Calculations at the HSE06 level with VASP were used to find the pressure for which the minimum direct gap of Rb2SeI3Cl3 (R3m) equals 1.76 eV to within 0.04 eV. All calculations were performed on geometries previously relaxed with PBEsol. No runs are possible at settings other than 0, 2, 4 and 6 GPa.

A value of 2.31 eV resulted from the initial run at 0 GPa.
The first run sat at the edge of the available settings and exceeded the target. The search therefore moved inward to 4 GPa, where the result was 1.76 eV.
This is within the tolerance, and the search was therefore ended.